## Screening crystals that contain germanium by density

Among 12 crystals that contain germanium, we look for a density of 8.2 g/cm³, with a tolerance of 0.4 g/cm³. The density is calculated with PBEsol in VASP, one crystal after another.

For guidance, the table below gives the known mean atomic mass of each candidate.

| candidate | mean atomic mass (u) |
|---|---|
| Si9GeC2 (Pm) | 29.12 |
| ZrSiGe2O6 (P4/mmm) | 36.06 |
| Si3Ge5 (P3m1) | 55.93 |
| HfWSi2Ge2 (C2) | 93.96 |
| PdPtIr2Si2Ge2 (Pm) | 110.92 |
| Ge7Sn5 (Cm) | 91.83 |
| MnCoRu2Ge2 (P3m1) | 76.88 |
| Co3SiGe (P3m1) | 55.50 |
| GeO2 (P6_3/mmc) | 34.88 |
| TaGe (Cmcm) | 126.79 |
| Mn2CoPdGe2 (P-6m2) | 70.08 |
| Zn4SiGeO8 (I-4) | 35.02 |

For crystals that contain germanium, earlier results suggest that the mean atomic mass and the density tend to rise together. That helps in choosing which candidate to try. Our first choice is MnCoRu2Ge2, with a result of 10.0 g/cm³. We need a lower value, so we choose Si3Ge5 with its lower mean atomic mass of 55.93 u. It gives 4.3 g/cm³. A straight line through the last two points reaches the target at a mean atomic mass near 70.26 u. The best match left is Mn2CoPdGe2, with a mean atomic mass of 70.08 u, which gives 9.0 g/cm³. The search ends here without a match. Going by the results so far and the rule that guided the search, the crystal we want should have a mean atomic mass between 55.93 u and 70.08 u, but none of the candidates we have not yet tried falls in that range. The closest result was that of Mn2CoPdGe2, at 9.0 g/cm³.